The task is to find, among 15 crystals of space group C2, one whose transverse speed of sound is 2.62 km/s to within 0.09 km/s. Each candidate is calculated in turn with MACE-MPA-0+D3(BJ) in MACE.

For each candidate, the mean atomic mass is known in advance. It is listed here.

```
candidate,mean atomic mass (u)
GeC3O8,20
LuYSi2O7,39
AlGa5Sb4As2,84
In2CdSe2S2,81
Zn2Sn2AsP3,67
Lu4SO5,81
Zn2Sn2As3P,78
Si4GeSnO12,28
Hf3Si3N8,52
Mg2Zn3HgO6,45
Al3AsP2O12,23
LaScSi2O7,32
Ge2CO6,28
Pb2CO6,58
LaAlSi2O7,30
```

Earlier calculations on crystals of space group C2 show that the transverse speed of sound mostly decreases as the mean atomic mass increases. This rule, which we apply only to crystals of space group C2, guides the choice.

For the first candidate, Lu4SO5, we obtain a transverse speed of sound of 2.31 km/s. The result is below the target. The next candidate should have a lower mean atomic mass, so we take Zn2Sn2AsP3 (67 u) and obtain 2.58 km/s. This is the crystal we were looking for, so the search ends after two runs.